**On the biaxial strain in the (001) plane required for a prescribed band gap of SiGe2SnO8 (C2/m)**

The target is a band gap of 2.074 eV for SiGe2SnO8 (C2/m), within 0.050 eV. The corresponding biaxial strain in the (001) plane is located by a sequence of PBEsol calculations in VASP. The crystal structures used here had previously been relaxed with LDA. Calculations can be carried out only at -3, -1.5, 0, +1.5 and +3 %.

The first run, at -1.5 %, gives 2.494 eV. As the result is too high and its dependence on the setting is not yet known, a second run follows at -3 %, which yields 2.820 eV. The straight line through the two most recent results meets the target at roughly +0.4 %. At 0 %, the nearest setting that can be used, the calculation gives 2.214 eV. Since the last step moved towards the target without reaching it, the setting is advanced further, to +1.5 %, where the value is 1.970 eV. Between 0 % and +1.5 %, two neighbouring settings, the result passes through the target value of 2.074 eV, yet neither setting gives a result within the tolerance. +1.5 % is the closer of the two, with 1.970 eV. By linear interpolation, the target would be reached at about +0.9 %.